This search determines the share of Fe replaced by Al that gives FeCo (CsCl type) a maximum atomic spin moment of 2.804 μB within 0.002 μB. Each run is a PBE calculation in the unnamed plane-wave code. No runs can be made at settings other than 0, 25, 50 and 75 %.

Starting at 0 %, the result is 2.808 μB. The first run used the setting at one end of the range. Its value was too high. Only settings on one side are left, so 50 % is next. It gives 2.749 μB.

The next run is placed at 25 %, between 0 % and 50 %, whose results enclose the target. It gives 2.804 μB. The value falls inside the tolerance, which ends the search.